**Finding the right ionisation energy among films that contain zinc**

This section looks for a crystal among 12 films that contain zinc whose ionisation energy is 6.418 eV, give or take 0.100 eV. Candidates are calculated one by one with PBEsol in the unnamed code.

From earlier calculations, we have the following values of band gap for the candidates.

\begin{tabular}{lrrr}
\hline
candidate & crystal structure & film & band gap (eV) \\
\hline
Zn2GaNO2(100) & Cmc2\_1 & 14.4 Å & 1.33 \\
ZnMoO4(001) & P2/c & 7.3 Å & 2.33 \\
BaZnF4(010) & Cmc2\_1 & 7.3 Å & 4.64 \\
MgZn4O5(100) & I-4 & 3.6 Å & 1.48 \\
MgZnO2(11-20) & R3m & 6.5 Å & 1.93 \\
Zn3CdO4(11-20) & P3m1 & 6.6 Å & 1.11 \\
Zn2CdHg3Se3S3(10-10) & P31m & 12.4 Å & 0.99 \\
K4ZnP2(11-20) & R-3m & 11.2 Å & 0.64 \\
SrZn2Sb2(11-20) & P-3m1 & 4.5 Å & 1.21 \\
ZnGeO3(100) & Pnma & 10.1 Å & 1.55 \\
Zn2CdSe2S(11-20) & P3m1 & 4.0 Å & 2.27 \\
Mg2Zn2SeS3(11-20) & P3m1 & 7.9 Å & 2.59 \\
\hline
\end{tabular}

Among films that contain zinc, earlier results indicate that the band gap and the ionisation energy tend to rise together. This is used to guide the choice. The first candidate is ZnMoO4(001), with an ionisation energy of 7.638 eV. Since the result is above the target, the next candidate should have a smaller band gap. We pick Zn2GaNO2(100) (1.33 eV), which gives 5.734 eV. A straight line through the last two results puts the target at a band gap of about 1.69 eV. Of the remaining candidates, ZnGeO3(100) (1.55 eV) comes closest, and it gives 6.726 eV. Too high, so a smaller band gap is called for. The next choice is MgZn4O5(100), at 1.48 eV, and it yields 6.378 eV. That makes it the crystal the search was after, and it ends after four runs.